Using HSE06 in the unnamed plane-wave code, we calculate the change in volume per atom of 8 antimony-doped crystals one after the other until one of them comes within 0.07 % of 1.40 %.

From earlier calculations, the distance to the site's neighbours of each candidate is already known. The values are listed below.

```
candidate  crystal structure                      defect  mean distance to neighbours (Å)
Ni3Si             Cu3Au type  Sb-doped, cell of 32 atoms                             2.54
ThBi                    Imma  Sb-doped, cell of 32 atoms                             3.48
TaSi4C5                 P3m1  Sb-doped, cell of 40 atoms                             2.13
ZrN                rock salt  Sb-doped, cell of 32 atoms                             2.30
Nb                       bcc  Sb-doped, cell of 54 atoms                             2.91
AlP              zinc blende  Sb-doped, cell of 54 atoms                             2.56
NbN                NiAs type  Sb-doped, cell of 36 atoms                             2.37
Mg2Si           antifluorite  Sb-doped, cell of 48 atoms                             2.91
```

In antimony-doped crystals, as earlier results show, the change in volume per atom mostly decreases as the distance to the site's neighbours becomes larger. This served as our guide in the search.

1. The search begins with Sb-doped Ni3Si. Its change in volume per atom is 2.52 %.
2. To bring the value down, we take Sb-doped Nb, which has a larger distance to the site's neighbours (2.91 Å). This gives 0.00 %.
3. A straight-line estimate through the latest two results gives a distance to the site's neighbours of about 2.70 Å. Of the candidates not yet calculated, Sb-doped AlP lies nearest, at 2.56 Å, and yields 1.36 %.

Since this crystal meets the target, we stop here.